Among 16 crystals that contain germanium, the aim is to find one with a band gap of 5.920 eV, within 0.200 eV, calculating one candidate at a time with HSE06 in VASP 6.6.1. The crystal structures had been relaxed beforehand with PBE. Already known for all candidates, the mean atomic mass is collected in the table below.

| candidate | structure | mean atomic mass (u) |
|---|---|---|
| GeSnO4 | P2/c | 42.6 |
| HfGeO4 | P-42_1m | 52.5 |
| Si5GeSn2 | Pm | 56.3 |
| GeSb2Te4 | I-4m2 | 118.1 |
| Si3Ge | R3m | 39.2 |
| Ti3Pt3Si2Ge | P-6 | 95.3 |
| GeO2 | P6_422 | 34.9 |
| Si2GeSn | P-4m2 | 61.9 |
| Cs2Ge2I3Br3 | Pmmm | 103.1 |
| Mg2WGeO6 | R3 | 40.1 |
| Ge5Te4S | I4/mmm | 90.6 |
| GeSnN2 | R3m | 54.8 |
| Si2Ge | Cm | 42.9 |
| Hf2GeO6 | C2 | 58.4 |
| SiGeO4 | P6_3mc | 27.5 |
| TiGeO4 | P-42_1m | 30.7 |

For crystals that contain germanium, earlier results indicate that a higher mean atomic mass usually comes with a smaller band gap. The search uses this as a guide.

1. For Cs2Ge2I3Br3, the first candidate, the band gap comes out as 1.097 eV.
2. With the value too low, Si3Ge follows, having a lower mean atomic mass of 39.2 u. It gives 1.136 eV.
3. Next comes SiGeO4, chosen for its lower mean atomic mass of 27.5 u because the last result was too low, and it yields 6.013 eV.

With this result inside the tolerance, the search among crystals ends after three runs.